We look for the biaxial strain in the (001) plane at which Mn3SnC (Pm-3m) has a density of states near the Fermi level of 0.768 states/eV per atom (to within 0.006 states/eV per atom), using PBEsol in FLEUR. All structures had been relaxed with PBE before these calculations. Runs can be performed at -2, -1, 0, +1 and +2 %, but not at any intermediate setting.

A first run at 0 % gives 0.822 states/eV per atom. The value is above the target. A second run at +1 % is needed to find the direction, and gives 0.859 states/eV per atom. A straight line through the last two runs reaches the target at about -1.5 %. The nearest available setting, -1 %, gives 0.788 states/eV per atom. A linear estimate from the last two results points to about -1.6 %, so we run at -2 % and obtain 0.757 states/eV per atom. The target of 0.768 states/eV per atom lies between the results for -2 % and -1 %, which are neighbouring settings, but neither is within the tolerance. The closest is -2 %, with 0.757 states/eV per atom. A straight line between the two results reaches the target at about -1.6 %.